The aim is to find the strain along [111] under uniaxial stress that brings the volume per atom of In2NiS4 (spinel) to 19.80 Å³ within 0.01 Å³. We calculate this with PBEsol in the unnamed code. We compute this quantity only at -2.25, -1.5, -0.75 and 0 %.

We start at 0 % and obtain 19.91 Å³. Because stretching a crystal usually gives it more volume and the present value is too high, we choose -0.75 % as the next setting. It gives 19.85 Å³. Drawing a straight line through the two latest results places the target at about -1.38 %. At the nearest setting, -1.5 %, we find 19.80 Å³. The result meets the tolerance, and no further runs are needed.

We summarize all of these runs below, in the order in which they were made.

| strain (%) | volume per atom (Å³) |
|---|---|
| 0 | 19.91 |
| -0.75 | 19.85 |
| -1.5 | 19.80 |